Which of these 10 crystals of the Cu3Au type has an elastic constant C44 of 100.5 GPa, within 4.0 GPa? The elastic constant C44 is calculated with LDA in GPAW 26.7.0, one candidate at a time. Earlier calculations already give the volume per atom for every candidate, as listed here.

```
candidate  volume per atom (Å³)
LiAu3                    15.642
ScPd3                    14.852
InPt3                    15.522
TaHg3                    18.896
YPd3                     16.180
VAu3                     16.357
Ni3Ru                    10.821
Mg3Ni                    16.430
LaPd3                    17.457
FeNi3                    10.256
```

As a guide, earlier results show that crystals of the Cu3Au type with a larger volume per atom mostly have a lower elastic constant C44. The first candidate is LaPd3, and its elastic constant C44 comes out as 61.7 GPa. Too low. Moving to a smaller volume per atom, the next choice is ScPd3 (14.852 Å³), which yields 104.0 GPa. This crystal is within the tolerance, and the search is complete.